The question addressed here is at which pressure the lattice thermal conductivity at 300 K of AlP (zinc blende) comes to 121.58 W/(m K), allowing a deviation of 0.40 W/(m K). Calculations with PET-MAD-S 1.6, run in UPET 0.3.1, are used to answer it. Calculations in this data set can be run only at 0, 0.5, 1 and 1.5 GPa, and no intermediate settings are available.

The first run, at 0 GPa, gives 116.21 W/(m K). The search began at one end of the settings, where the result turned out too low. Only one direction was left open after that, and the following run, at 1 GPa, gave 120.68 W/(m K). Moving in the same direction as before, since the previous step fell short, the next run at 1.5 GPa yields 122.61 W/(m K). No setting met the tolerance. 1 GPa and 1.5 GPa are neighbouring settings whose results lie on either side of the target of 121.58 W/(m K), but neither comes close enough. The closer of the two is 1 GPa, with 120.68 W/(m K), and a straight line between the two results reaches the target at about 1.23 GPa.